Crystals of space group Cm: search by Debye temperature

Target: a Debye temperature of 348.27 K ± 20.00 K, among 11 crystals of space group Cm. Each Debye temperature is calculated individually with PET-MAD-S 1.6+D3(BJ) in UPET. Previous calculations provide the mean nearest-neighbour distance of every candidate, as listed below.

```
candidate,mean nearest-neighbour distance (Å)
Ga3In3Sb2As4,2.525
AlIn2AsP2,2.451
Al2Ga2InSb5,2.664
Ga3In3Sb2P4,2.448
GaIn4Sb4P,2.641
AlGa2In3P6,2.398
Ga3In3Sb2N4,2.126
AlGa3Bi2As2,2.525
Mg5PbSe3S3,2.494
Al2Ga2InN5,1.917
Al2GaB3P6,2.068
```

The choice of candidate follows a trend seen in earlier results for crystals of space group Cm: a larger mean nearest-neighbour distance mostly comes with a lower Debye temperature.

Starting with Ga3In3Sb2P4, we obtain a Debye temperature of 289.62 K.

Too low. The next candidate, AlGa2In3P6, has a smaller mean nearest-neighbour distance of 2.398 Å and gives 349.08 K.

This is the crystal the search was looking for.